### Searching among crystals of three elements for a prescribed band gap

Calculations with VASP, using HSE06, are performed candidate by candidate in order to find which of 12 crystals of three elements has a band gap of 2.6 eV, within 0.2 eV. The formation energy of every candidate is already known from previous calculations. The values are as follows.

```
candidate  structure  formation energy (eV/atom)
CaGe2O5         C2/c                      -2.197
MgVO3           Cmcm                      -2.826
Li3PO4         I-42m                      -2.540
CdPb5S6         C2/m                      -0.549
MgHgS2          R-3m                      -0.828
Ga2SbAs         P3m1                      -0.309
Mg2HgAs2        P3m1                      -0.422
Mg2ZnAs2        P3m1                      -0.591
Ga2SiS         I-42d                      -0.316
Ga4SbP3        P-43m                      -0.379
TiSiO4         I-4m2                      -2.951
YBiO3           P3m1                      -2.379
```

Earlier results for crystals of three elements show that those with a higher formation energy mostly have a smaller band gap, and this guides the choice of candidate.

We begin with TiSiO4, which gives 3.7 eV.

This is too high, so a crystal with a higher formation energy is taken next: YBiO3, whose formation energy is -2.379 eV/atom. It gives 3.7 eV.

Being too high, the result points towards a higher formation energy. The choice falls on CaGe2O5 (-2.197 eV/atom), which gives 4.6 eV.

That CaGe2O5 moves the result away from the target indicates that the formation energy is only a partial guide. The search is continued. To lower the result, a candidate with a higher formation energy is needed, and MgHgS2 (-0.828 eV/atom) is calculated next, giving 2.6 eV.

This is the crystal that was sought, and the search ends after four runs.